# Looking through crystals of space group P-3m1 for a given density

This entry searches 9 crystals of space group P-3m1 for one with a density of 6.462 g/cm³, allowing 0.100 g/cm³. I calculate candidates in turn with PBEsol, using the unnamed code.

The candidates and their known mean atomic masses are:

| candidate | mean atomic mass (u) |
|---|---|
| Ge2SnTe3 | 107.80 |
| Ti4In2BO | 55.99 |
| SrSi2Sn2 | 76.24 |
| Na2PdC2 | 35.28 |
| Ti2Nb4C3 | 55.93 |
| In2O3 | 55.53 |
| FeHgSb2 | 124.99 |
| YZn2Si2 | 55.17 |
| ZrSi2N3 | 31.57 |

Earlier results for crystals of space group P-3m1 show that those with a higher mean atomic mass mostly have a higher density. This guides the choice of the next candidate.

Ti4In2BO is calculated first and gives 6.202 g/cm³. Below target. The next choice is SrSi2Sn2, with a higher mean atomic mass of 76.24 u, giving 4.881 g/cm³. SrSi2Sn2 does not follow the rule of thumb: its result moved away from the target. So mean atomic mass is not the whole story. The search goes on. Since the value is too low, a higher mean atomic mass is needed. Ge2SnTe3 has 107.80 u and gives 6.528 g/cm³. This is the crystal that was looked for, so the search ends here.